The task is to find the strain along [100] under uniaxial stress that gives BaMgTe2O7 (Ama2) a band gap of 2.717 eV, to within 0.008 eV. The runs use r2SCAN in GPAW. Calculations are available only at the following settings: -3, -1.5, 0, +1.5 and +3 %.

The first run, at -3 %, gives 2.754 eV.
Starting at an extreme setting gave a value above the target. The remaining candidates therefore all lie on one side, and -1.5 % is tried next. The result is 2.745 eV.
Drawing a straight line through the last two results puts the target near +3.2 %. At the nearest setting, +3 %, the result is 2.603 eV.
The linear estimate from the last two runs is about -0.6 %. We take 0 %, the nearest setting available, and obtain 2.714 eV.
The result is close enough to the target of 2.717 eV, and the search stops here.